We are looking among 11 crystals of space group R-3m for one with an elastic constant C33 of 174.7 GPa, give or take 10.0 GPa. Candidates are calculated one by one with SevenNet-l3i5 in SevenNet.

For each candidate, the volume per atom from earlier calculations is listed below.

```
candidate   volume per atom (Å³)
Hf2SiGe3N8                  11.2
LaTaS2O2                    17.9
LaTaTe2O2                   20.8
Ge2TeS3                     22.5
InAgO2                      15.5
KBiF4                       17.7
ZnPbSe2                     24.2
Cu3Ag2                      14.4
ZrGe5N8                     11.0
LaTaSe2O2                   19.0
GaAgO2                      12.6
```

Earlier work on crystals of space group R-3m gives a useful rule of thumb: larger volume per atom, mostly lower elastic constant C33. That is what steers the next pick. We start with Ge2TeS3. Its elastic constant C33 is 88.4 GPa. Since the value is too low, we try LaTaSe2O2, which has a smaller volume per atom of 19.0 Å³. Result: 212.1 GPa. A straight line through the last two results puts the target at a volume per atom of about 20.1 Å³. Of the crystals left, LaTaTe2O2 comes nearest, at 20.8 Å³, and it gives 178.2 GPa. So this is the one, and the search ends here.